Goal: a Debye temperature of 572.76 K, within 30.00 K, among 12 crystals of three elements. Method r2SCAN, program unnamed, one crystal per run.

Candidates with their known mean atomic mass:

| candidate | mean atomic mass (u) |
|---|---|
| NbAl5Ni2 (I4/mmm) | 43.15 |
| Al3GaO6 (R-3) | 24.67 |
| GaInSe3 (R32) | 84.29 |
| ZnCr2O4 (I4_1/amd) | 33.34 |
| TiWN (I4_1md) | 81.90 |
| NbAlC2 (P3m1) | 35.98 |
| LaWO4 (Cmmm) | 64.46 |
| AlBO3 (R-3c) | 17.16 |
| NbAl5Pt2 (I4/mmm) | 77.25 |
| Sc3AlN4 (Pmmm) | 27.23 |
| Zr2TeSe (Amm2) | 97.25 |
| Ta2PtW (P4/mmm) | 185.20 |

For crystals of three elements, earlier results give a trend: where the mean atomic mass is higher, the Debye temperature is mostly lower. The choice of candidates follows this.

Began with Sc3AlN4, which gives 937.39 K. Above target, so higher mean atomic mass next: GaInSe3, mean atomic mass 84.29 u, gives 214.55 K. Estimate by straight line: mean atomic mass ≈ 56.01 u. Next LaWO4 (64.46 u): 363.11 K. A line through the last two points gives mean atomic mass near 36.48 u. NbAlC2, at 35.98 u, is nearest. Result 505.12 K. This is too low, so the next candidate has a lower mean atomic mass: ZnCr2O4, with 33.34 u. It gives 582.58 K. Accepted as the crystal looked for. Total: five runs.